# Tuning the thickness of a film with (110) faces to reach a chosen mean nearest-neighbour distance for TaC (rock salt)

We wanted to find the thickness of a film with (110) faces at which the mean nearest-neighbour distance of TaC (rock salt) came to 2.182 Å, within 0.003 Å, and answered this with SevenNet-0 calculations in SevenNet. Only 6.3, 9.4, 12.6 and 15.7 Å were open to calculation, so the answer had to be chosen from among these values.

Starting at 15.7 Å, we found 2.194 Å. With the first run at the end of the available range and its result too high, every remaining candidate lay on one side. We took 12.6 Å next and obtained 2.184 Å. The value was within the tolerance of the target, which ended the search.